# Selecting among crystals that contain aluminium by elastic constant C13

Using HSE06 in VASP 6.6.1, the elastic constant C13 was computed candidate by candidate to find, among 10 crystals that contain aluminium, one at 55.04 GPa within 3.00 GPa.

Prior calculations supplied the formation energy for the candidates, which is tabulated as follows.

```
candidate,structure,formation energy (eV/atom)
AlCd2AgTe4,I-42m,-0.54
Al4CN2O,I-42m,-1.43
Al4SeCN2,I-42m,-0.83
Mg2AlAgSe4,I-42m,-1.10
Al4CSN2,I-42m,-0.97
AlAgTe2,P-4m2,-0.47
Al4GaAs3P2,I-4m2,-0.62
AlCd2AgS4,I-42m,-0.82
Al2CuAgO4,P-6m2,-2.15
AlAgTe2,I-42d,-0.50
```

For crystals that contain aluminium, earlier results indicated that the elastic constant C13 was mostly lower when the formation energy was higher. The choice of candidates followed this trend.

For AlCd2AgTe4, calculated first, the elastic constant C13 came out as 35.55 GPa.

This result was too low, so a crystal with a lower formation energy was taken next: AlCd2AgS4, with -0.82 eV/atom, gave 54.41 GPa.

This value fell within the tolerance, so the crystal was accepted and the search was concluded.